The runs below seek the strain along [11-20] under uniaxial stress at which MgZnSe2 (P3m1) has a volume per atom of 25.393 Å³, within 0.010 Å³. All of them were carried out with PBE in the unnamed plane-wave code. Runs can be carried out at 0, +0.75, +1.5 and +2.25 % and at no other settings.

The initial run is made at 0 % and gives 25.262 Å³. The value so far was too low, and since stretching a crystal usually gives it more volume, the search moved to +0.75 %, which gave 25.331 Å³. According to a linear estimate based on the last two runs, the target is reached at about +1.42 %. The nearest available setting is +1.5 %, where the result is 25.398 Å³. This is within the tolerance of the target, so the search ended here after three runs.